For MgF2 (rutile), we vary the share of Mg replaced by Zn and calculate the band gap with mBJ in VASP until it meets 7.6 eV, within 0.2 eV. The crystal structures come from a prior relaxation with PBEsol. The search is limited to the settings 0, 25, 50, 75 and 100 %.

At 25 %, the first calculation yields 8.6 eV. Too high, and with only one run the right direction is unclear, so we probe 0 %, which returns 10.9 eV. The direction of the last step is wrong. A run on the other side, at 75 %, yields 7.2 eV. Since the runs at 25 % and 75 % bracket the target, we try 50 % in between and obtain 7.7 eV. The target of 7.6 eV is met within the tolerance, so no further run is needed.